Target for this series: a density of 7.608 g/cm³ for LaTaO4 (Cmc2_1), within 0.020 g/cm³, by adjusting the biaxial strain in the (001) plane. Calculations are done with PET-OMAD-S+D3(BJ) in UPET. Calculations could be carried out only at the following settings: 0, +1.2, +2.4 and +3.6 %.

The series began at 0 %, with a result of 7.712 g/cm³. Since the value so far is too high and stretching a crystal usually lowers its density, the search continued with +2.4 %. This run gave 7.502 g/cm³. The last two results, joined by a straight line, indicate roughly +1.2 %. At +1.2 %, the closest setting, the result was 7.607 g/cm³. This result falls within the accepted tolerance around the target of 7.608 g/cm³. No further setting was tested.